This search concerns Zr2Hf3C4N (Cm): which biaxial strain in the (100) plane gives a volume per atom of 12.3 Å³, within 0.1 Å³? Each run is a PBEsol calculation in VASP 6.6.1. We can only run the calculations at -3, -2, -1 and 0 %.

The search opens with a run at −3 %, which gives 11.7 Å³.

Our value is too low, and stretching a crystal usually gives it more volume. The search therefore moves to −2 %, where we get 11.9 Å³.

A straight line through the last two runs reaches the target at about 0.0 %. The nearest available setting is 0 %, which gives 12.3 Å³.

The value lies within the tolerance of the target, so no further runs are needed.